Among 10 crystals that contain gallium, the task is to identify a crystal whose density equals 2.837 g/cm³ within 0.100 g/cm³. Each candidate in turn is calculated with MACE-MPA-0 in MACE. Each candidate's mean atomic mass is known from the outset and is listed below.

| candidate | structure | mean atomic mass (u) |
|---|---|---|
| La3Al2Ga2Cl | Cm | 80.70 |
| AlGa2P3 | Imm2 | 43.23 |
| GaAuGeTe2Se2 | C2 | 107.50 |
| Hf5GaSn3 | P6_3/mcm | 146.48 |
| YSc4GaN6 | P2/m | 35.21 |
| Ga6Sb2AsP3 | Pm | 69.14 |
| AlGa3SbAs3 | Cm | 72.83 |
| LiMg2Ga | Heusler | 31.32 |
| ScGa2In3Cu6O12 | P-31m | 45.92 |
| AlGa3AsP3 | Amm2 | 50.50 |

The choice was guided by a trend seen in earlier results for crystals that contain gallium, namely that a higher mean atomic mass mostly comes with a higher density.

The first candidate is La3Al2Ga2Cl, and its density comes out as 5.405 g/cm³.

This is too high, so a crystal with a lower mean atomic mass is tried next: ScGa2In3Cu6O12, whose mean atomic mass is 45.92 u. It gives 5.784 g/cm³.

Against the rule of thumb, ScGa2In3Cu6O12 lies further from the target than the previous candidate. Evidently the mean atomic mass is not all that counts, and further candidates are considered. With the result too high, YSc4GaN6 is chosen next for its lower mean atomic mass of 35.21 u. It gives 4.942 g/cm³.

Since the result lies above the target, the next candidate should have a lower mean atomic mass. This is LiMg2Ga, with 31.32 u, and its calculation gives 2.811 g/cm³.

With this result the search is complete: this crystal is the one that was looked for, and it took four runs to find it.